For GdScO3 (Pnma), what share of Gd replaced by Y gives a density of 5.8 g/cm³ within 0.1 g/cm³? Calculations with SevenNet-l3i5+D3(BJ), done in SevenNet 0.13.0, will tell us. Only a fixed set of settings is available for the runs, namely 0, 25, 50, 75 and 100 %.

We begin at 100 % and obtain 4.9 g/cm³.

With the starting setting at one extreme and its result too low, the remaining options all lay in one direction. Following that direction, 50 % was run next and gave 5.8 g/cm³.

That is close enough to the target of 5.8 g/cm³, and no further runs were needed. In total the search took two runs.